For NbN (NiAs type), we search for the thickness of a film with (11-20) faces that gives a mean nearest-neighbour distance of 2.11 Å within 0.01 Å, using PBEsol in Quantum ESPRESSO. A run is possible at 4.4, 5.9, 7.4 and 8.9 Å, and at no setting in between or beyond.

The search begins at 7.4 Å, which gives 2.09 Å. That is too low, and one run does not show which way to go, so a second run follows at 5.9 Å. It gives 2.06 Å. The direction is wrong. A run on the opposite side, at 8.9 Å, gives 2.11 Å. This value falls within the tolerance of the target, so the search ends here after three runs.

The table below gives each run in the sequence in which it took place.

\begin{tabular}{lr}
\hline
thickness (Å) & mean nearest-neighbour distance (Å) \\
\hline
7.4 & 2.09 \\
5.9 & 2.06 \\
8.9 & 2.11 \\
\hline
\end{tabular}